## Screening of crystals of space group P-43m for a target Debye temperature

Which of 12 crystals of space group P-43m has a Debye temperature of 559.4 K, within 20.0 K, is examined here with PET-OMat-S in UPET, the Debye temperature being calculated for one candidate at a time.

The following table gives the mean atomic mass of every candidate, which is known in advance.

| candidate | mean atomic mass (u) |
|---|---|
| AlIn3P4 | 61.92 |
| Al3GaSb4 | 79.71 |
| Zr4Ni3PdSn4 | 93.52 |
| VMn3Fe4Co4Si4 | 49.20 |
| Al3InP4 | 39.96 |
| MgZn7Si4 | 49.53 |
| Mn3CdTe4 | 98.45 |
| Ga3AlN4 | 36.52 |
| Si3As4 | 54.85 |
| ErY3Ni4Sb4 | 96.32 |
| Na3SrYSe4 | 62.38 |
| MoSi3C4 | 28.53 |

Among crystals of space group P-43m, a higher mean atomic mass has been found in earlier results to go mostly with a lower Debye temperature, and the selection was guided accordingly.

Calculation of MgZn7Si4 as the first candidate yields 267.6 K. The result lies below the target. Accordingly, MoSi3C4, whose mean atomic mass of 28.53 u is lower, is calculated next and gives 726.4 K. A straight-line estimate through the latest two results gives a mean atomic mass of about 36.17 u. Of the candidates not yet calculated, Ga3AlN4 lies nearest, at 36.52 u, and yields 668.6 K. A straight line through the last two results places the target at a mean atomic mass of about 51.62 u. Of the remaining candidates, VMn3Fe4Co4Si4 comes nearest (49.20 u) and gives 550.9 K. This crystal is therefore the one that was sought, and the search was concluded after four runs.